The target is a density of 12.8 g/cm³, within 0.5 g/cm³. The candidates are 15 crystals that contain gold. They are calculated one after the other with PBEsol in VASP 6.6.1.

Already known for all candidates is the mean atomic mass, listed here:

```
candidate     structure  mean atomic mass (u)
K2AuH3            P-6m2                    46
RbAu          CsCl type                   141
Zr5Au7Sn4            P1                   144
In2Au      antifluorite                   142
MnAu2            I4/mmm                   150
K2AuH3               Cm                    46
TlAu3        Cu3Au type                   199
Au3Rh3Sb2          R-3m                   143
K2AuH3               Pm                    46
K2AuH3             R-3m                    46
Sc2Au      antifluorite                    96
AuRu          CsCl type                   149
Au2SnO3           P-3m1                    93
LuAu2Si2         I4/mmm                   125
AuSbBr4          P4/mmm                   106
```

Earlier results for crystals that contain gold show that a higher mean atomic mass mostly goes with a higher density. This guides the choice among these candidates.

The search begins with In2Au. The result is 10.2 g/cm³. Too low. Next comes MnAu2, whose mean atomic mass is higher at 150 u. Its result is 15.5 g/cm³. Above target. We move to a lower mean atomic mass and calculate Au3Rh3Sb2, at 143 u. This gives 13.1 g/cm³. This is within the tolerance. The search is complete.